**Screening crystals of space group Pmm2 for a given maximum zone-centre phonon frequency without LO shift**

We have 13 crystals of space group Pmm2 and want one with a maximum zone-centre phonon frequency without LO shift of 869.01 cm⁻¹, give or take 30.00 cm⁻¹. The maximum zone-centre phonon frequency without LO shift is calculated with MACE-MPA-0+D3(BJ), using MACE, for one crystal at a time. Here are the candidates together with their known mean atomic mass.

| candidate | mean atomic mass (u) |
|---|---|
| Al2In2Bi3P | 117.7 |
| BaCaTi2O6 | 36.9 |
| GaBN2 | 27.1 |
| ScPb2BiO6 | 76.4 |
| Mg2ZrTiO6 | 28.4 |
| Sr2HfTiO6 | 49.8 |
| LiInSn2O6 | 45.5 |
| Ca2ZrTiO6 | 31.5 |
| Zn3CdSn2O6 | 53.5 |
| TaNb3N4 | 64.5 |
| GaB3AsN3 | 27.4 |
| Ti2BrN2Cl | 39.9 |
| W3MoTe8 | 139.0 |

Earlier results for crystals of space group Pmm2 suggest a trend: a higher mean atomic mass usually comes with a lower maximum zone-centre phonon frequency without LO shift. The choice of candidates follows this trend.

The search starts at Ca2ZrTiO6, and the maximum zone-centre phonon frequency without LO shift we obtain is 769.18 cm⁻¹.

The result is below the target, so the next candidate should have a lower mean atomic mass. We take GaBN2, whose mean atomic mass is 27.1 u, and get 1197.24 cm⁻¹.

Since we are above the target, we move to a higher mean atomic mass. The candidate is Mg2ZrTiO6 (28.4 u), and it gives 836.27 cm⁻¹.

To bring the result up, we pick a crystal with a lower mean atomic mass, namely GaB3AsN3 at 27.4 u. The calculation gives 1192.39 cm⁻¹.

After four runs, the search ends without a match. The results so far, together with the rule that guided the search, place the wanted crystal at a mean atomic mass between 27.4 u and 28.4 u, but none of the untried candidates falls in that range. The closest result was that of Mg2ZrTiO6, at 836.27 cm⁻¹.